## Hunting for a particular formation energy among crystals of space group Cmce

The task is to find, among 11 crystals of space group Cmce, one with a formation energy of −0.56 eV/atom, give or take 0.09 eV/atom. Candidates are calculated one by one with PBE+U in VASP.

Each candidate comes with a known mean atomic mass, listed here:

| candidate | mean atomic mass (u) |
|---|---|
| Ca2V2CoO8 | 28.4 |
| Sr2NiBi2O6 | 68.0 |
| V2Zn2CrO8 | 31.7 |
| KBaMnO3 | 46.6 |
| V2Fe2CoO8 | 30.8 |
| RbBaVO3 | 53.6 |
| Mg3V2O8 | 23.3 |
| Sr4V2O7 | 43.4 |
| Ba4Cr2O7 | 58.9 |
| Eu3GaSn2Sb | 126.4 |
| Gd2Cd3Bi4 | 165.3 |

The choice is guided by what earlier results show for crystals of space group Cmce: those with a higher mean atomic mass mostly also have a higher formation energy.

For Sr2NiBi2O6, the first crystal calculated, the formation energy is −2.03 eV/atom.

Too low, so we turn to a higher mean atomic mass, choosing Eu3GaSn2Sb (126.4 u), which gives −0.54 eV/atom.

This crystal is the one the search set out to find.